The task is to find which of 12 crystals that contain tellurium has a formation energy of -0.2505 eV/atom, within 0.0300 eV/atom. The formation energy is calculated for one candidate at a time with PBE+D3(BJ) in GPAW 26.7.0. Earlier calculations provide the mean nearest-neighbour distance for every candidate, as given in the following table.

| candidate | structure | mean nearest-neighbour distance (Å) |
|---|---|---|
| Al4Te2SeS | P3 | 2.499 |
| Ga4TeSe3 | Cm | 2.489 |
| Hf4TeSe6S | P3m1 | 2.636 |
| W2TeS3 | Pmc2_1 | 2.458 |
| VTeSe | P-6m2 | 2.583 |
| ZrPtTe2Se2 | P2/m | 2.656 |
| W4As3Te2Br3 | Pm | 2.602 |
| SnTeS | P3m1 | 2.739 |
| GaTe | R3m | 2.563 |
| Mo4TeSeS6 | P3m1 | 2.440 |
| Sb2Te2Se | R-3m | 2.981 |
| V2W2TeS7 | P3m1 | 2.407 |

In earlier work on crystals that contain tellurium, crystals with a larger mean nearest-neighbour distance have mostly shown a higher formation energy. The next candidate is chosen with this in mind.

Starting with V2W2TeS7, the result was -0.8452 eV/atom. Too low. Following the rule of thumb, ZrPtTe2Se2 was chosen next for its larger mean nearest-neighbour distance of 2.656 Å, and it gave -0.6467 eV/atom. The value lies below the target. The next calculation was for SnTeS, which has a larger mean nearest-neighbour distance (2.739 Å), and the result was -0.2550 eV/atom. The result matches the target of -0.2505 eV/atom, so this is the crystal that was looked for. The search took three runs.